Our aim was to identify, among 10 crystals that contain silver, a crystal with a transverse speed of sound of 2.2 km/s to within 0.1 km/s. Each candidate's transverse speed of sound was calculated in turn with PET-OMat-S in UPET 0.3.1. The mean atomic mass of every candidate is already known and is listed in the table below.

```json
[
  {"candidate": "Ag2PdSn", "structure": "P3m1", "mean atomic mass (u)": 110},
  {"candidate": "Al3CoAg", "structure": "P3m1", "mean atomic mass (u)": 50},
  {"candidate": "GaAg6Sn", "structure": "P-6m2", "mean atomic mass (u)": 104},
  {"candidate": "CoCu4Ag3", "structure": "Pmm2", "mean atomic mass (u)": 80},
  {"candidate": "Ag6WSiO8", "structure": "R3", "mean atomic mass (u)": 62},
  {"candidate": "Cs3KAg2Sb2", "structure": "Pm", "mean atomic mass (u)": 112},
  {"candidate": "ScAgTeS", "structure": "P1", "mean atomic mass (u)": 78},
  {"candidate": "Al2Ni2Ag", "structure": "R-3m", "mean atomic mass (u)": 56},
  {"candidate": "LaAg2", "structure": "P6/mmm", "mean atomic mass (u)": 118},
  {"candidate": "CdAg2Au", "structure": "P3m1", "mean atomic mass (u)": 131}
]
```

Since earlier work on crystals that contain silver found that a higher mean atomic mass usually accompanies a lower transverse speed of sound, the candidates were chosen with this in mind. We began with GaAg6Sn and obtained a transverse speed of sound of 1.0 km/s. As that fell short of the target, Ag6WSiO8 followed, a crystal with a lower mean atomic mass (62 u), and it gave 1.3 km/s. Since the value lay below the target, the next candidate was Al3CoAg, which has a lower mean atomic mass of 50 u, and its calculation returned 3.4 km/s. Following a straight line through the previous two results, we looked for a mean atomic mass near 57 u. The best match left was Al2Ni2Ag, with 56 u, and it gave 2.6 km/s. No crystal matching the target of 2.2 km/s was found. According to the rule that steered the search and the values computed so far, the wanted crystal would have a mean atomic mass somewhere between 56 u and 62 u, and the untried candidates all lie outside this window. The result closest to it was Al2Ni2Ag's, at 2.6 km/s, after four runs in all.